The target is a mean nearest-neighbour distance of 2.5453 Å for InCdAgSe3 (Cm), with a tolerance of 0.0020 Å. The setting varied is the thickness of a film with (010) faces. Each run uses HSE06 in the unnamed plane-wave code. Calculations could be carried out at 4.3, 6.4, 8.5 and 10.7 Å and at no other settings.

We begin at 10.7 Å. The result is 2.5804 Å. Since the first setting lies at one end of the range, a result that is too high leaves only one side open. The search moves to 8.5 Å. This run gives 2.5726 Å. The result moved toward the target but fell short. We continue to 6.4 Å. This gives 2.5671 Å. The last change helped but was not enough. The next setting is 4.3 Å, which gives 2.5451 Å. The target is reached at 4.3 Å, with 2.5451 Å. In total, four runs were made.

Each run mentioned so far appears in the table below. Rows follow the order in which the runs were made.

```
thickness (Å)  mean nearest-neighbour distance (Å)
10.7                                        2.5804
8.5                                         2.5726
6.4                                         2.5671
4.3                                         2.5451
```